This search aims to find the biaxial strain in the (10-10) plane at which La7Ni3 (P6_3mc) attains a volume per atom of 29.1 Å³, to within 0.1 Å³, using PBE calculations in Quantum ESPRESSO. Only the settings -1, 0, +1 and +2 % were available for the calculations, and any answer must be drawn from them.

At 0 %, the initial run gives 28.7 Å³. The value so far was too low. Because stretching a crystal usually gives it more volume, the next run used +2 %, which gave 29.3 Å³. Following a linear estimate of about +1.3 % from the last two runs, we take the closest available setting, +1 %, which gives 29.0 Å³. This lies within the tolerance, so the search ends here.